# Matching a target electron affinity within films with (11-20) faces

We ask which of 10 films with (11-20) faces has an electron affinity of 2.977 eV, within 0.080 eV, and calculate the electron affinity one candidate at a time with HSEsol in VASP 6.6.1. The structures come from a prior relaxation with PBEsol. The table below lists the band gap of every candidate from earlier calculations.

| candidate | crystal structure | film | band gap (eV) |
|---|---|---|---|
| AlGaInAs3(11-20) | P3m1 | 10.3 Å | 1.37 |
| Zn2SeS(11-20) | R3m | 3.9 Å | 3.69 |
| ScCuS2(11-20) | P3m1 | 9.3 Å | 2.05 |
| ZnHgS2(11-20) | P3m1 | 7.9 Å | 2.48 |
| LuCuS2(11-20) | P3m1 | 7.6 Å | 2.74 |
| GeTe(11-20) | R3m | 22.9 Å | 0.69 |
| Y2ScAlO6(11-20) | – | 8 Å, O at the surface | 5.17 |
| BaAgBi(11-20) | P6_3/mmc | 4.9 Å | 1.26 |
| Al2CO(11-20) | P-6m2 | 3.5 Å | 3.10 |
| SrCdF4(11-20) | R-3m | 7.9 Å | 6.04 |

The search draws on earlier results for films with (11-20) faces, in which the electron affinity is mostly smaller where the band gap is larger.

Y2ScAlO6(11-20) comes first and gives 1.994 eV.

The value falls short, so we move to Al2CO(11-20), with a smaller band gap of 3.10 eV. It returns 3.018 eV.

This crystal meets 2.977 eV, and the search concludes.